For Zr2PtS6 (P-31m), we searched for the biaxial strain in the (0001) plane at which the refractive index at 193 nm equals 1.78 to within 0.01, using r2SCAN+D3(BJ) as implemented in VASP 6.6.1. The setting can take only the values -1, 0, +1 and +2 %, and no other values were available for the calculations.

The first run, at 0 %, gives 1.83. This is too high, and a single run does not show in which direction to move, so a second run was made at +2 %. It gives 1.74. The linear estimate based on the last two runs is about +1.1 %. At +1 %, the nearest setting available, the result is 1.78. This is within the tolerance of the target, and the search ends here.